**A wanted lattice parameter a for Cu2AgSn (Heusler): finding the right share of Cu replaced by Au**

In this example, the share of Cu replaced by Au is sought at which the lattice parameter a of Cu2AgSn (Heusler) reaches 6.6183 Å, within 0.0200 Å. The question is answered by calculations with PET-OMat-S in UPET. Calculations can be run only at the following settings: 0, 12.5, 50, 75 and 100 %.

The search is started at 75 %, where 6.7340 Å is obtained.

This value is too high. From a single run it cannot be told in which direction to go, so a second run is made at 50 %. It gives 6.6281 Å.

This is within the tolerance, so the search is complete.